The aim here is to find, among 12 crystals that contain magnesium, one with a band gap of 1.08 eV to within 0.20 eV. Each candidate is calculated in turn using HSE06@PBE in GPAW 26.7.0. Before these calculations, all structures were relaxed with PBEsol.

We already know the mean atomic mass of each candidate, collected in the table below.

| candidate | mean atomic mass (u) |
|---|---|
| CaMgO4 (P2_1/c) | 21.40 |
| Rb4SrMgZn2F12 (I4/mmm) | 40.63 |
| MgZn4O5 (Cm) | 36.58 |
| Mg2ZnCdS2O2 (Pm) | 40.31 |
| Mg2SeS (R-3m) | 39.91 |
| MgPbSe2 (R-3m) | 97.36 |
| NaMgSb (P4/nmm) | 56.35 |
| MgSnN2 (Pna2_1) | 42.76 |
| MgGeN2 (Pna2_1) | 31.24 |
| MgBeO2 (P3m1) | 16.33 |
| Mg6SbAs3 (Cm) | 49.24 |
| MgBr2 (rutile) | 61.37 |

Earlier work on crystals that contain magnesium suggests a helpful rule for them: where the mean atomic mass is higher, the band gap is mostly smaller. This guides the choice.

1. Our first calculation, for NaMgSb, yields 1.55 eV.
2. The last result is too high, which points to a crystal with a higher mean atomic mass. For MgBr2, with 61.37 u, we get 4.47 eV.
3. The outcome for MgBr2 runs against the rule of thumb, so the mean atomic mass cannot be all that matters. We proceed with the remaining candidates. With the result above the target, we try MgPbSe2, whose mean atomic mass of 97.36 u is higher. Its result is 1.13 eV.

That makes it the crystal the search was after, and it ends after three runs.